**Crystals of space group Immm with a prescribed longitudinal speed of sound**

Among 11 crystals of space group Immm, the one sought has a longitudinal speed of sound of 4.4 km/s, allowing 0.1 km/s. Its longitudinal speed of sound is obtained candidate by candidate with PET-OMat-S in UPET. Below, the mean nearest-neighbour distance of each candidate is given as found in earlier calculations.

```
candidate    mean nearest-neighbour distance (Å)
TaFe2B4                                     1.94
Na5Br2Cl3                                   2.87
HfTi2N3                                     2.14
SnPb2Se2S                                   3.01
Hf3C2N                                      2.30
TiTaSi2                                     2.59
TaNbSi2                                     2.60
Ti2CrN3                                     2.08
VNi2                                        2.51
Mn3Fe6SiGe2                                 2.42
Co2Ir                                       2.54
```

In earlier results for crystals of space group Immm, crystals whose mean nearest-neighbour distance is larger mostly had a lower longitudinal speed of sound. The search follows this rule within the family.

The first candidate is TaFe2B4, with a longitudinal speed of sound of 7.4 km/s.

Since the result exceeds the target, Co2Ir follows, its mean nearest-neighbour distance being larger at 2.54 Å. The result is 4.4 km/s.

The search ends here, since this crystal meets the target of 4.4 km/s.